In this example we search 12 crystals of space group Cmmm for a transverse speed of sound of 2.377 km/s, allowing 0.100 km/s, and we calculate the transverse speed of sound of one candidate at a time with PET-OMat-S in UPET 0.3.1.

Each candidate's volume per atom is already available from earlier calculations, and the table below sets these values out.

| candidate | volume per atom (Å³) |
|---|---|
| TiNbRu2O8 | 11.2 |
| AlIn3Pt2 | 21.3 |
| AlIn3Pd2 | 21.4 |
| ZrTi2N3 | 10.6 |
| AlIn3Ni2 | 18.9 |
| In3CoNi2 | 17.5 |
| SnPb3Se4 | 29.5 |
| HfTi2N | 14.9 |
| MoSiGe | 14.4 |
| NbAlSe2O2 | 15.9 |
| MnFe14Co | 11.4 |
| Al6CuPt3Ir2 | 14.2 |

Earlier results for crystals of space group Cmmm show that those with a larger volume per atom mostly have a lower transverse speed of sound, and this guides our choice among the candidates.

Our first choice is AlIn3Pd2, for which we obtain 1.498 km/s. To raise the result, a candidate with a smaller volume per atom is selected: In3CoNi2 (17.5 Å³), giving 2.387 km/s. With this result inside the tolerance, we have found the crystal we were looking for.